# Ce2Al2SiGe (Imm2): finding the strain along [001] under uniaxial stress that gives the wanted volume per atom

We want the volume per atom of Ce2Al2SiGe (Imm2) to be 21.99 Å³, give or take 0.02 Å³. The setting we change is the strain along [001] under uniaxial stress. Each run is a MACE-MPA-0 calculation in MACE 0.3.16. The calculations can be done at -2, -1, 0, +1 and +2 %. No other settings are available.

At −1 %, the first run gives 21.73 Å³. The last value was too low. Since stretching a crystal usually gives it more volume, the right move is toward +1 %. The result there is 21.90 Å³. From the last two runs, a linear estimate puts the target at about +2.1 %. We take +2 %, the closest available. It gives 22.00 Å³. Good, that is within the tolerance. No more runs are needed.